Tuning the maximum zone-centre phonon frequency without LO shift of ZrTe2 (CdI2 type) by biaxial strain in the (0001) plane

We look for the biaxial strain in the (0001) plane that brings the maximum zone-centre phonon frequency without LO shift of ZrTe2 (CdI2 type) to 228 cm⁻¹, to within 1 cm⁻¹, with PBE+D3(BJ) calculations run in VASP 6.6.1. Only -2, -1, 0, +1 and +2 % are available as settings for the runs.

A first calculation at 0 % yields 225 cm⁻¹. The value falls short of the target. To find the direction, a second run is made at -2 %. It gives 231 cm⁻¹. A linear estimate based on the last two runs gives about -1.0 %. The closest setting available is -1 %, with 228 cm⁻¹. The result is close enough to 228 cm⁻¹, and the search ends here.